We seek, among 13 crystals that contain magnesium, a crystal whose formation energy is -1.8135 eV/atom, to within 0.0700 eV/atom. Candidates are calculated one after another with r2SCAN in VASP 6.6.1.

For each candidate, the volume per atom is already known from previous calculations. The table below shows these values.

```
candidate,volume per atom (Å³)
NaMgPO3 (Cmcm),12.640
MgHg4Te4Se (I-4),33.922
Li3MgIn4 (P-4m2),21.113
Mg2Zn3CdO6 (Cm),12.549
MgAg (Cmcm),18.649
Mg7Te5SeS (Cm),30.682
MgZnO2 (P-6m2),11.158
Mg2ScCuS4 (I-42m),21.791
MgIn2GeO6 (P-6m2),11.815
MgPbS2 (P3m1),28.157
MgAu2GeSe4 (I-42m),25.499
MgSnS2 (Pmm2),21.517
MgPt (CsCl type),15.389
```

Earlier results for crystals that contain magnesium show that those with a larger volume per atom mostly have a higher formation energy. This trend guides the choice of the next candidate. The search starts with MgZnO2. The result is -2.2908 eV/atom. This is too low, so a crystal with a larger volume per atom comes next. It is MgPt, with a volume per atom of 15.389 Å³, and it gives -0.8985 eV/atom. By a linear estimate from the last two results, the target corresponds to a volume per atom near 12.608 Å³. The closest remaining candidate is NaMgPO3 (12.640 Å³), which yields -1.7720 eV/atom. The tolerance is satisfied. The search ends with this crystal.